At which biaxial strain in the (001) plane does the density of CdF2 (fluorite) reach 6.33 g/cm³, within 0.01 g/cm³? This is answered by calculations with AM05 in SIESTA. The admissible settings are -1.6, -0.8, 0, +0.8 and +1.6 %, and no values between them are computed.

The first run, at 0 %, gives 6.26 g/cm³. The current value is too low, and stretching a crystal usually lowers its density. Accordingly, −1.6 % is chosen next. It gives 6.40 g/cm³. A linear estimate gives about −0.80 %. The next run uses the nearest available setting, −0.8 %, and yields 6.33 g/cm³. The result lies within the tolerance of the target value, and the search stops after three runs.